We searched 12 crystals that contain sulfur for a minimum direct gap of 1.49 eV (tolerance 0.09 eV), calculating one candidate after another with HSE06 in the unnamed code. The geometries used here come from an earlier relaxation with PBEsol. The table lists the known mean atomic mass of every candidate.

<table>
<tr><th>candidate</th><th>structure</th><th>mean atomic mass (u)</th></tr>
<tr><td>Li2SeC2SN2</td><td>Pm</td><td>22.12</td></tr>
<tr><td>Ag2SeC2SN2</td><td>Pm</td><td>47.35</td></tr>
<tr><td>LaSc2S4I</td><td>P4/mmm</td><td>60.50</td></tr>
<tr><td>Cu2HgSnS4</td><td>I-4</td><td>71.83</td></tr>
<tr><td>CdS</td><td>wurtzite</td><td>72.23</td></tr>
<tr><td>KY2CuS4</td><td>Cmcm</td><td>51.09</td></tr>
<tr><td>BaTiS4</td><td>C2/c</td><td>52.24</td></tr>
<tr><td>Y2S3</td><td>P-3m1</td><td>54.80</td></tr>
<tr><td>Mg2Cd2TeS3</td><td>P3m1</td><td>62.15</td></tr>
<tr><td>OsAsS</td><td>P2_1/c</td><td>99.07</td></tr>
<tr><td>FeAsS</td><td>P2_1/c</td><td>54.28</td></tr>
<tr><td>LaSc2S4Br</td><td>P4/mmm</td><td>54.62</td></tr>
</table>

Going by earlier results for crystals that contain sulfur, candidates with a higher mean atomic mass should mostly have a smaller minimum direct gap, so the choice is made on that basis.

First up is Mg2Cd2TeS3: its minimum direct gap comes out at 1.28 eV. The value is too low, so the next candidate, LaSc2S4I, has a lower mean atomic mass (60.50 u). It yields 1.52 eV. So this is the one, and the search is complete after two runs.